Among 12 crystals that contain aluminium, a crystal with a bulk modulus of 55 GPa (tolerance 4 GPa) is sought. Each candidate is calculated separately with r2SCAN+D3(BJ) in VASP 6.6.1. The candidates and their mean nearest-neighbour distance, as obtained in earlier calculations:

| candidate | structure | mean nearest-neighbour distance (Å) |
|---|---|---|
| Al3Sb2P | Imm2 | 2.4679 |
| AlInSe2 | Cm | 2.4848 |
| AlSb | Pa-3 | 2.6328 |
| AlGaIn2As4 | Pmm2 | 2.5026 |
| AlInTe2 | P-6m2 | 2.7123 |
| Al4SbAs3 | P-43m | 2.4879 |
| AlP | Pa-3 | 2.3090 |
| AlGaIn2P4 | P3m1 | 2.4171 |
| Al2Au | antifluorite | 2.5878 |
| AlIn3N4 | P-43m | 2.0015 |
| AlAs | Pa-3 | 2.4031 |
| AlGaInSb3 | P3m1 | 2.6770 |

In earlier results for crystals that contain aluminium, crystals with a larger mean nearest-neighbour distance mostly had a lower bulk modulus, and this is used to direct the search. Starting with AlGaIn2P4, the calculation yields a bulk modulus of 81 GPa. To lower the result, Al2Au is chosen, whose mean nearest-neighbour distance is larger (2.5878 Å). Its value is 124 GPa. The value for Al2Au deviates from the trend expected from its mean nearest-neighbour distance. Factors other than mean nearest-neighbour distance evidently contribute. The search goes on. To lower the result, AlInTe2 is chosen, whose mean nearest-neighbour distance is larger (2.7123 Å). Its value is 23 GPa. Joining the last two results by a straight line gives a mean nearest-neighbour distance of about 2.6729 Å for the target. The closest candidate left is AlGaInSb3, at 2.6770 Å, which yields 51 GPa. The result agrees with the target of 55 GPa within the tolerance. This crystal is therefore the one sought, found after four runs.